Which of these 13 crystals that contain silicon has an effective electron mass of 0.305 mₑ, within 0.010 mₑ? To answer that, the candidates were calculated one at a time with r2SCAN in VASP.

The table below lists the band gap for each candidate, as known from earlier calculations.

\begin{tabular}{lrr}
\hline
candidate & structure & band gap (eV) \\
\hline
HfSi2GeO8 & P-1 & 3.50 \\
Si4Ge5Sn & Imm2 & 0.46 \\
Si3Ge3N8 & Pm & 3.87 \\
Hf2SiGeO8 & Cmmm & 2.25 \\
Na2SiO3 & Cmc2\_1 & 4.68 \\
Zn4SiSnO8 & I-4 & 2.34 \\
GeSiC2 & P-4m2 & 1.80 \\
YTaSiGeO8 & I-4m2 & 3.90 \\
Si4GeSn2PbO16 & Cm & 2.23 \\
MgZnSiGeN4 & P1 & 3.48 \\
HfCd4SiO8 & P2/m & 1.70 \\
VIrSi & half-Heusler & 0.48 \\
Na2CdSiO4 & C222\_1 & 2.99 \\
\hline
\end{tabular}

The choice is guided by earlier results for crystals that contain silicon: in those, a larger band gap mostly came with a larger effective electron mass. For the first run I took Si4GeSn2PbO16, and the result is 0.352 mₑ. The value is too high. Going to a smaller band gap leads to GeSiC2 at 1.80 eV, which gives 0.300 mₑ. That is close enough to 0.305 mₑ, so the search stops with this crystal.